At what pressure does the lattice parameter c of Al2Fe3Mo3C2 (P-4m2) reach 7.8237 Å, to within 0.0040 Å? We answer this with calculations using PBE in the unnamed plane-wave code. Runs are available at 0, 2, 4 and 8 GPa only, so the answer must be sought among these settings.

The first run, at 0 GPa, gives 7.9144 Å. As the current value is too high and pressure usually shortens the lattice parameters, the search moves to 2 GPa. This gives 7.8908 Å. A linear estimate from the last two runs puts the target at roughly 7.7 GPa. The nearest setting we can use is 8 GPa, and there the result is 7.8244 Å. This lies within the tolerance, so we are finished after three runs.